**Share of S replaced by Te as a handle on the lattice parameter c of ZnS (wurtzite)**

The question here is which share of S replaced by Te brings the lattice parameter c of ZnS (wurtzite) to 6.3584 Å, with a tolerance of 0.0070 Å. The runs were done with Stillinger-Weber in LAMMPS. Only the settings 0, 5.56, 12.5 and 25 % are available for runs.

The first run, at 25 %, gives 6.3808 Å. Since the first run already used a setting at the edge of the range and gave too high a value, only one direction is left. The run with 12.5 % gives 6.3602 Å. The result lies within the tolerance, and the search is done after two runs.